For CaSO4 (F-43m), we seek the pressure at which the volume per atom equals 24.828 Å³ within 0.070 Å³, using PBEsol calculations in GPAW 26.7.0. For reference, the available settings are 0, 1, 2 and 3 GPa, and no others.

Starting at 0 GPa, the calculation gives 25.361 Å³.
A value that is too high calls for a change of setting, and pressure lowers the volume per atom. The next choice is 2 GPa, with a result of 24.421 Å³.
The last two points define a straight line that meets the target at about 1.1 GPa. At 1 GPa, the closest available setting, the value is 24.863 Å³.
The result meets the target within the tolerance, which ends the search after three runs.